I search 9 crystals of space group P-4m2 for a Young's modulus of 60.3 GPa, within 2.0 GPa. Each candidate gets its own PET-OMAD-S calculation in UPET 0.3.1. From earlier calculations, the candidates have the following values of mean nearest-neighbour distance.

| candidate | mean nearest-neighbour distance (Å) |
|---|---|
| Zn4Te3Se | 2.569 |
| B2SbP | 2.060 |
| Ga2SbP | 2.456 |
| Pt2NCl | 2.123 |
| AlGa3Sb4 | 2.649 |
| Ga4AsP3 | 2.370 |
| ZnCd2HgS4 | 2.456 |
| Al2SbP | 2.469 |
| CsKMgS2 | 2.858 |

The choice follows a trend from earlier results for crystals of space group P-4m2: a larger mean nearest-neighbour distance mostly comes with a lower Young's modulus. My first calculation is for CsKMgS2 and gives 27.2 GPa. That is too low, so I take a crystal with a smaller mean nearest-neighbour distance next: Zn4Te3Se, whose mean nearest-neighbour distance is 2.569 Å. It gives 61.6 GPa. This lies within the tolerance, so the search ends with this crystal after two runs.